Among 12 crystals that contain mercury, one is sought whose electronic permittivity is 4.609, within 0.090. Each candidate is calculated in turn, using PBE+D3(BJ) in VASP. For each candidate, the band gap is already known from earlier calculations. The following table gives these values.

| candidate | structure | band gap (eV) |
|---|---|---|
| CdHgCl4 | C2/m | 2.307 |
| ZnHgI4 | P-4m2 | 1.542 |
| CdHgI2Br2 | Pmm2 | 1.421 |
| HgO | Pnma | 1.105 |
| MgHgBr4 | P-4m2 | 2.002 |
| CdHgBr4 | C2/m | 1.780 |
| HgH4C4N2Cl2 | C2/m | 2.278 |
| CdHgBr4 | P-4m2 | 1.703 |
| CdHgI4 | P-4m2 | 1.454 |
| MgHgI4 | P-4m2 | 1.752 |
| HgO | P3_221 | 1.183 |
| CdHgCl4 | P-4m2 | 1.894 |

Earlier results for crystals that contain mercury show that those with a larger band gap mostly have a lower electronic permittivity. This guides the choice. First, CdHgI4 is calculated. The result is 5.349. This is too high. So the next candidate should have a larger band gap. It is CdHgBr4 (C2/m), with a band gap of 1.780 eV. It gives 4.647. CdHgBr4 (C2/m) gives 4.647, which meets the target.